Locating a desired maximum zone-centre phonon frequency without LO shift among crystals of space group R-3m

The question here is which of 13 crystals of space group R-3m has a maximum zone-centre phonon frequency without LO shift of 163 cm⁻¹, within 20 cm⁻¹. I calculated the maximum zone-centre phonon frequency without LO shift for one candidate at a time with PET-OMat-S in UPET 0.3.1. The table below lists the bulk modulus of each candidate, taken from earlier calculations.

```
candidate   bulk modulus (GPa)
Zr2FePd3                146.51
Ta2Nb2WSi5              152.34
CoNiPt2                 203.00
Cu6Pt                   154.22
CoNiMo2Si2              179.24
MnCo2Ni2                132.11
Sc6InN7                 191.35
In2AsP                   59.62
Ta3Nb2C5                303.78
GaIn4Sb4As               48.32
YNbC2                   195.21
Hg2SeS                   59.28
Fe4CoNi2                166.27
```

For crystals of space group R-3m, earlier results indicate that the maximum zone-centre phonon frequency without LO shift is mostly higher where the bulk modulus is higher. I chose the candidates accordingly. I began with MnCo2Ni2, which gave 273 cm⁻¹. To bring the value down, I chose In2AsP, whose bulk modulus is lower at 59.62 GPa. Its result was 180 cm⁻¹. Its value matches the target of 163 cm⁻¹ within the tolerance, so this is the crystal I was looking for.